Screening crystals of two elements for effective electron mass

This entry seeks, among 13 crystals of two elements, one with an effective electron mass of 0.26 mₑ, within 0.05 mₑ. The effective electron mass is calculated for one candidate at a time with LDA in GPAW. The crystal structures had been relaxed with r2SCAN+D3(BJ) before these calculations. Below, the band gap of each candidate is given as found in earlier calculations.

| candidate | structure | band gap (eV) |
|---|---|---|
| BeI2 | Ibam | 3.87 |
| PbF4 | I4/mmm | 2.03 |
| GaTe | C2/m | 0.87 |
| CuI | P3m1 | 1.37 |
| BrF3 | Cmc2_1 | 2.04 |
| P2S3 | P2_1/c | 2.14 |
| TeCl | C2/m | 0.54 |
| GeBr4 | P2_1/c | 2.70 |
| GaSe | R3m | 0.74 |
| PtO2 | CdI2 type | 1.19 |
| SiP2 | Pbam | 1.08 |
| TeBr2 | rutile | 0.54 |
| GeSe2 | Ibam | 0.67 |

The choice is guided by earlier results for crystals of two elements: those with a larger band gap mostly have a larger effective electron mass.

PbF4 comes first. Its effective electron mass is 0.65 mₑ.

With the result too high, PtO2 is chosen for its smaller band gap of 1.19 eV. It returns 0.87 mₑ.

PtO2 does not follow the rule of thumb: its result lies further from the target. The band gap is only part of the picture. With the result too high, TeCl is chosen for its smaller band gap of 0.54 eV. It returns 0.26 mₑ.

This crystal matches the target of 0.26 mₑ and is the one that was looked for. The search ends after three runs.